Calculations with PBEsol in GPAW 26.7.0 were used to find the pressure at which the volume per atom of ZnAu (CsCl type) came to 14.885 Å³, to within 0.060 Å³. Runs were available for 0, 5, 10 and 15 GPa, and only for these.

At 0 GPa, the starting point, the result was 15.392 Å³. The result up to this point was too high, and pressure lowers the volume per atom. The search accordingly moved to 10 GPa, where the value was 14.508 Å³. A straight line through the last two runs reached the target at about 5.7 GPa. The nearest available setting was 5 GPa, which gave 14.909 Å³. Since this met the target within the tolerance, the search was complete after three runs.